Which strain along [100] under uniaxial stress gives CoB (Cmcm) the desired density

The goal is a density of 7.35 g/cm³ for CoB (Cmcm), within 0.01 g/cm³. We vary the strain along [100] under uniaxial stress and calculate with PBE in the unnamed code. Calculations are available only at -1.2, 0, +1.2 and +2.4 %.

At 0 %, the result is 7.42 g/cm³.

Because stretching a crystal usually lowers its density, a result that is too high points to +2.4 %. That setting gives 7.35 g/cm³.

The result lies within the tolerance. The search ends after two runs.